The question was at which pressure the lattice parameter a of Ba2LaRuO6 (R-3) would come to 6.049 Å, with a tolerance of 0.003 Å. Calculations with PET-OMat-S+D3(BJ) in UPET 0.3.1 were used to answer it. Runs were limited to 0, 1.5, 3 and 4.5 GPa, and the answer was sought among these settings only.

A first run was made at 0 GPa. It gave 6.089 Å.

So far the value had been too high. It is established that pressure usually shortens the lattice parameters, so 3 GPa was chosen for the next run, and it gave 6.048 Å. With this result inside the tolerance, the search was complete after two runs.